### Finding the biaxial strain in the (0001) plane that gives AlInAs2 (R3m) a prescribed mean nearest-neighbour distance

The mean nearest-neighbour distance of AlInAs2 (R3m) is to be brought to 2.4896 Å, with a tolerance of 0.0020 Å, by varying the biaxial strain in the (0001) plane. All values are obtained from PBEsol calculations in VASP 6.6.1. It is assumed that runs are possible at -2.4, -1.2, 0, +1.2 and +2.4 % and at no other settings.

The search is begun at 0 %, where 2.5002 Å is found. It is known that stretching a crystal usually moves its atoms apart. With the current value too high, the setting is therefore moved to -1.2 %, and 2.4904 Å is obtained. The required value, 2.4896 Å, is reproduced within the tolerance, and the search is concluded.